Which of 8 crystals that contain indium has a mean nearest-neighbour distance of 2.7089 Å, within 0.0200 Å? We calculate the mean nearest-neighbour distance for one candidate at a time, using vdW-DF-cx in Quantum ESPRESSO. The table below gives the known mean atomic mass of every candidate.

```
candidate	structure	mean atomic mass (u)
Nb2InC	P6_3/mmc	78.2
Li2InAg	F-43m	59.1
InCd2Ag	F-43m	111.9
La3InN	Pm-3m	109.1
GaInAs2	P-4m2	83.6
Cs2GaInSe4	I-42m	95.8
La2In8Ir	P4/mmm	126.2
In2SeS	R3m	85.2
```

For crystals that contain indium, earlier results show that the mean atomic mass and the mean nearest-neighbour distance mostly rise together. So a higher mean atomic mass points to a larger mean nearest-neighbour distance. I chose candidates with this in mind. Our first candidate is In2SeS, with a calculated mean nearest-neighbour distance of 2.5908 Å. The result is below the target. The next candidate should have a higher mean atomic mass. We choose La3InN, at 109.1 u. It gives 2.7496 Å. A straight line through the last two results puts the target at a mean atomic mass of about 103.0 u. Of the crystals left, Cs2GaInSe4 comes closest, at 95.8 u. It gives 2.7389 Å. At this point no candidate is left to try in the expected range. The search rule and the earlier results put the mean atomic mass of the wanted crystal between 85.2 u and 95.8 u. The closest we found was Cs2GaInSe4, at 2.7389 Å. The search ends without a crystal that fits.